This search concerns Ga5InN6 (Cm): which share of Ga replaced by Al brings its lattice parameter b to 3.25 Å, within 0.01 Å? Each run is a calculation with MACE-MPA-0 in MACE 0.3.16. Runs can be carried out at the following settings only: 0, 40, 60, 80 and 100 %.

The search begins at 100 %, with a result of 3.18 Å. Since the first run was made at an extreme setting and returned a value that was too low, the search can continue in one direction only. The next run used 80 % and gave 3.20 Å.

A straight line through the last two runs reaches the target at about 30 %. The nearest setting available is 40 %, which gives 3.23 Å. The last two runs, joined by a straight line, point to about 13 %. At 0 %, the nearest setting available, the result is 3.25 Å. This agrees with the target of 3.25 Å within the tolerance. The search stops.